The question here is at which share of Hf replaced by Zr the band gap of HfSe3 (P2_1/m) reaches 0.743 eV, within 0.006 eV. We answer it with MS1 calculations in VASP. The crystal structures had been relaxed with HSE06+D3 before these calculations. We can run the calculation at 0, 25, 50, 75 and 100 %, and at no other setting.

The search begins at 0 %, with a result of 0.632 eV. Because the first run already sat at the end of the range and came out too low, every remaining setting lies on one side of it. We therefore continued with 25 % and obtained 0.669 eV. From the last two runs, a linear estimate gives about 75 %. At 75 %, the nearest available setting, the result is 0.722 eV. Following a straight line through the last two runs leads to roughly 95 %. The closest available setting, 100 %, yields 0.747 eV. With this result inside the tolerance, the search is complete. It took four runs in total.